Exercise: at which strain along [0001] under uniaxial stress does the effective hole mass of AlGa2InO6 (R3) reach 1.764 mₑ, within 0.002 mₑ? We answer this with calculations using r2SCAN in VASP. The crystal structures were relaxed beforehand with PBEsol. Only the following settings can be computed: -3, -1.5, 0 and +1.5 %.

Start with 0 %. The calculation returns 1.706 mₑ. We are too low, but one run cannot show the way. The next run is at +1.5 %. It gives 1.583 mₑ. The value moved away from the target. We therefore try -1.5 % instead. It gives 1.758 mₑ. The last step went the right way, but not far enough. So the next run is at -3 %, further on. It gives 1.764 mₑ. That is within the tolerance, and no further run is needed.